We calculate the minimum direct gap of 10 crystals that contain indium one by one with WC in Quantum ESPRESSO until one reaches 2.43 eV within 0.06 eV. We relax the crystal structures with PBE before these calculations. Below, we list the mean atomic mass of each candidate, available before the search.

```
candidate	structure	mean atomic mass (u)
ScGa2InO6	Cm	39.5
NaInO2	R-3m	42.5
In2CdS4	spinel	67.2
In2O3	Ia-3	55.5
AlInCdO4	R3m	45.5
AlGaIn2N4	P3m1	47.8
ScInN2	P4/nmm	46.9
AlGa2InO6	R3	37.7
GaInN2	Cm	53.1
GaIn3P4	P-43m	67.3
```

Among crystals that contain indium, a higher mean atomic mass mostly goes with a smaller minimum direct gap, according to earlier results. The search uses this to pick candidates.

We start with GaIn3P4, which gives 0.47 eV. We are below the target and move to a lower mean atomic mass: ScGa2InO6, at 39.5 u, yields 1.80 eV. To bring the value up, we take AlGa2InO6, a crystal with a lower mean atomic mass of 37.7 u. The result is 2.41 eV. This crystal meets the criterion, and the search closes.